Tuning the phonon-limited electron mobility at 300 K of BN (wurtzite) by biaxial strain in the (10-10) plane

The aim is to find the biaxial strain in the (10-10) plane at which the phonon-limited electron mobility at 300 K of BN (wurtzite) reaches 3764.54 cm²/(V s), within 200.00 cm²/(V s). Calculations with PBEsol in Quantum ESPRESSO answer this. For the mobility, the bands were fitted to HSE06 in VASP, and the electron–phonon couplings come from a GGA in Quantum ESPRESSO. Calculations could be carried out at -3.6, -2.4, -1.2 and 0 % and at no other settings.

The starting point is -3.6 %. It gives 4950.46 cm²/(V s). Since the first setting lies at one end of the range, a result that is too high leaves only one side open. The search moves to -1.2 %. This run gives 3250.64 cm²/(V s). By a linear estimate, the target lies at roughly -1.9 %. The run is made at -2.4 %, the nearest available setting. It returns 4124.76 cm²/(V s). The search ends without a match. The target of 3764.54 cm²/(V s) lies between the results for -2.4 % and -1.2 %. Neither result is within the tolerance. The best available setting is -2.4 %, which gives 4124.76 cm²/(V s). Linear interpolation places the target near -1.9 %.